Exercise: find the pressure for which the lattice parameter c of BaSnSO2 (P4/mmm) equals 4.9496 Å to within 0.0100 Å. We use PBE, as implemented in Quantum ESPRESSO. Only the settings 0, 2.5, 5 and 10 GPa are available for the calculations.

We begin at 0 GPa. The result is 5.0621 Å.
We have a value that is too high. It is known that pressure usually shortens the lattice parameters. That points the search toward 2.5 GPa. With 2.5 GPa we obtain 4.9982 Å.
From the last two points, a straight line predicts the target at roughly 4.4 GPa. We choose 5 GPa, which is closest. The result is 4.9435 Å.
The value matches the target within the tolerance. The search is complete after three runs.